Search over biaxial strain in the (001) plane for a target maximum zone-centre phonon frequency without LO shift of HfTiO4 (P-42_1m)

For HfTiO4 (P-42_1m), the question was at which biaxial strain in the (001) plane its maximum zone-centre phonon frequency without LO shift would equal 810.35 cm⁻¹, within 1.00 cm⁻¹. It was answered with PBEsol calculations run in VASP. Runs were possible only at -0.5, 0, +0.5 and +1 %.

The first run, at 0 %, gave 800.62 cm⁻¹.

The result lay below the target, and a second point was needed to find the direction. At -0.5 % the value was 810.25 cm⁻¹.

The result matched the target of 810.35 cm⁻¹ within the tolerance, and no further runs were made.